At which pressure does Mn2FeSnC (P4/mmm) have a density of 8.70 g/cm³, within 0.02 g/cm³? Calculations with PBE in GPAW 26.7.0 provide the answer. We cannot choose the setting freely, because runs are possible only at 0, 2, 4 and 8 GPa.

We start at 0 GPa and obtain 8.37 g/cm³. Our current result is too low. We know from physics that pressure raises the density. This points to 2 GPa as the next setting, and the calculation gives 8.46 g/cm³.

Drawing a straight line through the last two results, we expect the target near 7.3 GPa. We run the closest available setting, 8 GPa, and obtain 8.70 g/cm³. This is within the tolerance of the target, so the search ends here.